In this section I look for the biaxial strain in the (0001) plane that brings the minimum direct gap of Si3Ge3N8 (R3) to 3.51 eV, within 0.03 eV, with calculations done in SIESTA 5.4.2 at the optB88-vdW level. All calculations were done on structures that had previously been relaxed with LDA. Only the settings -1.6, -0.8, 0, +0.8 and +1.6 % were available for the runs.

A first run was made at -0.8 % and gave 3.43 eV. This is too low, and one run alone does not show which way to go, so a second run was made at -1.6 %, which gives 3.51 eV. That is within the tolerance, so this run concluded the search.